This part asks at which share of Ge replaced by Si the lattice parameter a of GeSnO4 (Cmmm) comes to 6.356 Å, with a tolerance of 0.009 Å. To answer this, calculations were run with PBEsol in the unnamed code. No settings other than 0, 25, 50, 75 and 100 % can be used in the calculations.

The first run, at 25 %, gives 6.408 Å. The value is above the target. Since a single run does not show the direction, a second run at 0 % is needed, and it gives 6.451 Å. The last two results suggest, using a straight line, that the target lies at about 55 %. The run at 50 %, the nearest available setting, gives 6.361 Å. This is within the tolerance of the target, so the search ends here.